### HfGeSn2O8 (Pmmm): setting the band gap by biaxial strain in the (100) plane

The question is which biaxial strain in the (100) plane brings the band gap of HfGeSn2O8 (Pmmm) to 3.67 eV, within 0.02 eV. Calculations with PBE0@PBE in GPAW 26.7.0 answer it. All crystal structures come from an earlier relaxation with PBEsol. The available settings are -1.6, -0.8, 0, +0.8 and +1.6 %. No others can be run.

At −1.6 %, the first result is 3.92 eV.

The first setting lay at the edge of the range. The resulting value was too high. The search could only continue in one direction. It continued with −0.8 %. The value there is 3.84 eV.

A straight line through the last two results points to roughly +0.90 %. The next run uses +0.8 %, the nearest setting. It yields 3.68 eV.

The value falls inside the tolerance. The search took three runs in all.